The question: at which share of O replaced by N does the lattice parameter c of BaTiO3 (R3m) reach 7.0887 Å, within 0.0030 Å? Calculations with MACE-MPA-0 in MACE answer it. Only the settings 0, 4.76, 8.33 and 16.67 % are open to us.

The starting point is 4.76 %. There the value is 7.0960 Å. We are above the target. To learn the direction, a second run is needed. At 16.67 % it gives 7.1722 Å. The value moved away from the target. We switch to the other side, at 0 %, which gives 7.0789 Å. 0 % and 4.76 % are neighbouring settings. The target of 7.0887 Å lies between their results. Neither result is within the tolerance. The closest run is 4.76 %, at 7.0960 Å. A straight line between the two results reaches the target at about 2.7 %.